Finding a crystal with the required elastic constant C13 among crystals of space group R-3m

Problem: which of the 16 crystals of space group R-3m has an elastic constant C13 of 26.24 GPa, to within 4.00 GPa? The elastic constant C13 is calculated with PET-OMAD-S in UPET, one candidate at a time.

The candidates and their mean nearest-neighbour distances, as found in earlier calculations, are given in the table.

```
candidate,mean nearest-neighbour distance (Å)
KLaO2,2.5550
CuInS2,2.2300
Hf3Si3N8,1.8868
Ni3Pb2S2,2.3361
RbKH2,2.8697
ScAlBi2,2.9416
Hf2AlC,2.4337
Cu3AgRu4,2.6250
Na4TlBrCl4,2.8709
LiCoSe2,2.4583
NaTaN2,2.1998
Hf5Al2C3,2.3927
MgHfAs2,2.7100
MgCN2,1.4708
MgHgO2,2.0054
GaInN2,2.1890
```

Among crystals of space group R-3m, a larger mean nearest-neighbour distance has mostly gone with a lower elastic constant C13 in earlier results, and we use this to choose.

Starting with CuInS2, the calculated elastic constant C13 is 49.43 GPa. The value is too high. Moving to a larger mean nearest-neighbour distance, LiCoSe2 (2.4583 Å) gives 27.64 GPa. That matches the target within the tolerance, and the search is complete after two runs.